# Finding the biaxial strain in the (110) plane at which Ni (fcc) reaches a target density

In this protocol the biaxial strain in the (110) plane is varied until the density of Ni (fcc), calculated with OFR2 in VASP, matches 9.378 g/cm³ within 0.009 g/cm³. Only the settings 0, +0.5, +1 and +1.5 % are admissible in the runs, which means that the search proceeds over these values alone.

At +1.5 %, the starting point of the search, the result is 9.200 g/cm³. As the current result is too low and stretching a crystal usually lowers its density, the search continues on the side this indicates, with +0.5 %. That run gives 9.323 g/cm³. A straight line through the last two runs reaches the target at about +0.05 %. The nearest available setting is 0 %, and there the calculation gives 9.384 g/cm³. This lies within the tolerance around the target of 9.378 g/cm³, so the search ends here after three runs.

The following table gives every run of the procedure in the sequence in which it was performed.

```
strain (%),density (g/cm³)
1.5,9.200
0.5,9.323
0,9.384
```